Which of 10 crystals that contain magnesium has a minimum direct gap of 3.30 eV, within 0.08 eV? We calculate the minimum direct gap of one candidate at a time with PBE in FLEUR.

The search can draw on the mean atomic mass, known for all candidates and listed below.

| candidate | structure | mean atomic mass (u) |
|---|---|---|
| MgHgSe2 | P3m1 | 95.71 |
| MgTe | zinc blende | 75.95 |
| Y2MgS4 | P-6m2 | 47.19 |
| Mg2ZnS3 | Immm | 35.03 |
| MgCdSe2 | R3m | 73.66 |
| Mg2CdO3 | Immm | 34.84 |
| MgZnO2 | Pmn2_1 | 30.42 |
| BaSrMg4Bi4 | P-3m1 | 115.81 |
| Mg3ZnO4 | P4/mmm | 25.29 |
| BaMgTeO | R3m | 76.31 |

For crystals that contain magnesium, earlier results link the two properties in opposite directions: where the mean atomic mass is higher, the minimum direct gap is mostly smaller. That pattern steers the search.

First up is MgZnO2, yielding 1.76 eV.

To raise the value, we try Mg3ZnO4, with a mean atomic mass of 25.29 u, which is lower. It returns 3.30 eV.

The result meets the target of 3.30 eV, so this crystal is the answer.